### Matching a set transverse speed of sound within crystals of three elements

The task is to find, among 13 crystals of three elements, the one with a transverse speed of sound of 2.57 km/s within 0.20 km/s. Calculations with HSE06 in the unnamed code treat the candidates one by one.

Each candidate already has a calculated mean nearest-neighbour distance from earlier work, listed here:

| candidate | structure | mean nearest-neighbour distance (Å) |
|---|---|---|
| Mg3CdS4 | P-43m | 2.47 |
| Lu4SeS3 | Pm-3m | 2.72 |
| Sc2AlN3 | I4/mmm | 2.08 |
| Si3Sn3N8 | Imm2 | 1.89 |
| CdBiO3 | R3 | 2.16 |
| BaSnO3 | cubic perovskite | 2.23 |
| MgCd3S4 | P-43m | 2.49 |
| NaTaO3 | cubic perovskite | 2.13 |
| CeSnO4 | R-3m | 2.23 |
| Ti4C3N | Pm-3m | 2.14 |
| LiTaO3 | cubic perovskite | 2.12 |
| SrTiO3 | R3m | 2.05 |
| TaAgO3 | cubic perovskite | 2.14 |

Earlier results for crystals of three elements show that those with a larger mean nearest-neighbour distance mostly have a lower transverse speed of sound. This guides the choice of candidates. Starting with Lu4SeS3, the search obtains 2.07 km/s. Since the value lies below the target, the search picks Mg3CdS4, whose mean nearest-neighbour distance of 2.47 Å is smaller. It gives 2.71 km/s. This matches the target of 2.57 km/s, and the search ends after two runs.